Using PBEsol in Quantum ESPRESSO, we look for the pressure at which the volume per atom of NaF (rock salt) equals 11.39 Å³ to within 0.06 Å³. Keep in mind that calculations are available only at 0, 1.5, 3, 4.5 and 6 GPa, so the answer has to be one of these settings.

We start at 1.5 GPa and obtain 12.18 Å³. So far the result is too high. Recall that pressure lowers the volume per atom. Following that, we try 3 GPa next and obtain 11.87 Å³. Fitting a straight line to the last two results suggests 5.3 GPa. Rounding to the nearest available setting, we run 6 GPa and get 11.36 Å³. That is close enough to the target of 11.39 Å³, and the search ends after three runs.